Aim of these runs: find the thickness of a film with (10-10) faces at which the band gap of AlAs (wurtzite) comes to 1.911 eV within 0.001 eV. Method: r2SCAN+D3(BJ), program: VASP. Structure relaxation was done earlier, with PBE. The settings available to me are 3.5, 7, 10.5 and 14 Å, and no others.

The first setting I try is 7 Å. Result: 1.914 eV. Too high. With a single run I cannot tell the direction, so I make a second run at 10.5 Å, which gives 1.911 eV. Close enough to 1.911 eV. I stop the search after two runs.